**Selecting from films that contain oxygen by electron affinity**

Using GPAW with HSE06@PBE, we go through 9 films that contain oxygen, one at a time, to find an electron affinity of 5.9 eV within 0.2 eV. The crystal structures were relaxed beforehand with PBE. Earlier work has given us the band gap for all candidates, shown in the following table.

```
candidate        crystal structure                   film  band gap (eV)
Mg2ZnO3(100)                  C2/m                 12.8 Å          4.141
Li2ZrO3(010)                  C2/c                  4.5 Å          3.637
In2Ge2O7(110)                 C2/m                  5.3 Å          3.220
NbGaO4(100)                   Cmmm                  9.8 Å          2.053
LiO(11-20)                P6_3/mmc                  4.7 Å          4.135
LaAl2BiO6(100)               I-42m                 10.7 Å          3.825
LaLu2YO6(11-20)                  –  8 Å, Y at the surface          4.178
LiAlO2(001)               P4_12_12                  6.3 Å          5.465
NbNO(110)                   I4_1md                  7.0 Å          3.327
```

For films that contain oxygen, earlier results suggest a simple guide: a larger band gap usually comes with a smaller electron affinity.

First up is NbNO(110). Its electron affinity is 3.8 eV. The value falls short, so we look for a smaller band gap. NbGaO4(100) has 2.053 eV and gives 6.0 eV. That is a hit: NbGaO4(100) gives 6.0 eV, close enough to 5.9 eV, found after two runs.